**Selection of a crystal with a prescribed formation energy from crystals that contain germanium**

The question considered is which of 11 crystals that contain germanium reaches a formation energy of −0.388 eV/atom, with a tolerance of 0.080 eV/atom. The formation energy is computed candidate by candidate, with PBEsol in VASP 6.6.1.

For reference, the mean nearest-neighbour distances of the candidates, taken from earlier calculations, are as follows.

| candidate | structure | mean nearest-neighbour distance (Å) |
|---|---|---|
| Si2GeSnS8 | P2 | 2.1790 |
| Hf4Si3GeS4 | I-42m | 2.5827 |
| SiGePb | Imma | 2.4897 |
| ZnCu2GeTeSe3 | P1 | 2.4114 |
| CdGeAs4P2 | P-6m2 | 2.6026 |
| Sc2CoGeN4 | P-6m2 | 1.9800 |
| Li8SiGeO8 | Amm2 | 1.8085 |
| Ni3SiGe | Cmcm | 2.3197 |
| Nd2HgGeO6 | P4/mmm | 2.0924 |
| EuZnGe | Immm | 2.6984 |
| Pd2SiGe | P4/mmm | 2.6131 |

The choice of candidate is guided by earlier results for crystals that contain germanium: where the mean nearest-neighbour distance is larger, the formation energy is mostly higher as well.

The search starts with Sc2CoGeN4, which gives −0.606 eV/atom.

This result is too low. A crystal with a larger mean nearest-neighbour distance is therefore next. This is Nd2HgGeO6, with a mean nearest-neighbour distance of 2.0924 Å. It gives −1.904 eV/atom.

Nd2HgGeO6 moved the result away from the target, showing that the mean nearest-neighbour distance is not all that matters. Since the result is below target, Pd2SiGe is chosen for its larger mean nearest-neighbour distance of 2.6131 Å. It gives −0.360 eV/atom.

With this result the target of −0.388 eV/atom is met within the tolerance, and this crystal is therefore the answer.